The Debye temperature of CdTe (wurtzite) depends on the share of Cd replaced by Mg. We look for the share of Cd replaced by Mg at which it equals 158.67 K, within 0.50 K. All runs use PBEsol in VASP. Runs are possible only at the settings 0, 25, 50, 75 and 100 %.

A first calculation at 75 % yields 170.65 K.

This is too high. One run alone does not tell us which way to go, so we try 25 %. It gives 160.37 K.

We keep going in the same direction, to 0 %. The value there is 157.68 K.

We cannot hit 158.67 K with any available setting. The two neighbours 0 % and 25 % bracket it, but both fall outside the tolerance. The closer one is 0 %, which gives 157.68 K. By linear interpolation, the target corresponds to about 9 %.